Which pressure brings the lattice parameter a of NbRu3O8 (Cmmm) to 6.5822 Å, within 0.0030 Å? The answer is sought with PBEsol in SIESTA 5.4.2. Calculations are available only at the following settings: 0, 2, 4 and 6 GPa.

The search begins at 0 GPa, with a result of 6.5901 Å.

So far the result is too high. It is known that pressure usually shortens the lattice parameters. The search therefore continues with 2 GPa and obtains 6.5775 Å.

No available setting reaches the tolerance. The results for 0 GPa and 2 GPa, which are neighbours, lie on either side of the target of 6.5822 Å. Choosing the closer one gives 2 GPa with 6.5775 Å. On a straight line between them the target lies at about 1.3 GPa.